Find the strain along [100] under uniaxial stress at which Ge6TeSe5 (C2/m) has a density of 5.649 g/cm³, within 0.005 g/cm³. The runs use r2SCAN in VASP. Runs are possible only at -3, -1.5, 0 and +1.5 %.

Run 1, at −1.5 %, gives 5.687 g/cm³. The value is too high. We know that stretching a crystal usually lowers its density, so +1.5 % is the setting to try, and it yields 5.615 g/cm³.

Drawing a straight line through the last two points puts the target near +0.1 %. We run the nearest setting, 0 %, and get 5.652 g/cm³. This matches 5.649 g/cm³ within the tolerance, which ends the search.